The question for BeSO4 (I-4) is at which pressure its volume per atom reaches 8.892 Å³, within 0.200 Å³. We are answering it with PBEsol calculations in VASP. The available settings are 0, 4, 8, 12 and 16 GPa, and nothing in between can be run.

We started at 0 GPa and got 11.860 Å³.

Our current value is too high, and pressure lowers the volume per atom. That tells us which side to search, so the next setting was 8 GPa, giving 9.792 Å³.

Following a straight line through the last two runs, the target should be near 11.5 GPa. At 12 GPa, the nearest setting available, we get 9.226 Å³.

A linear estimate from the last two runs points to about 14.4 GPa. The nearest available setting is 16 GPa, and it gives 8.804 Å³.

This is close enough to the target of 8.892 Å³, and we stop after four runs.